### Which of the crystals of three elements has the wanted band gap

We search 8 crystals of three elements for one with a band gap of 3.49 eV. A deviation of up to 0.10 eV is accepted. Each candidate is calculated in turn with HSE06@PBE in GPAW. The geometries come from an earlier relaxation with PBEsol, a separate method. The table below lists the mean atomic mass of each candidate. These values are already known.

| candidate | mean atomic mass (u) |
|---|---|
| Si5PbN8 (I-4) | 33 |
| Cd4SeS3 (P-43m) | 78 |
| Al2Ga3As5 (Imm2) | 64 |
| NaAsSe2 (R-3m) | 64 |
| MgBe2As2 (P-3m1) | 38 |
| SiSn3O8 (P2) | 43 |
| MgGa2O4 (Imma) | 33 |
| Na3BrCl2 (P-3m1) | 37 |

Among crystals of three elements, a higher mean atomic mass mostly goes with a smaller band gap. Earlier results show this. We use it to choose the next candidate. Al2Ga3As5 is the first candidate. It gives a band gap of 1.76 eV. This is below the target. A lower mean atomic mass should help. SiSn3O8 has a mean atomic mass of 43 u, and its result is 3.45 eV. The result lies within the tolerance. So this is the crystal sought.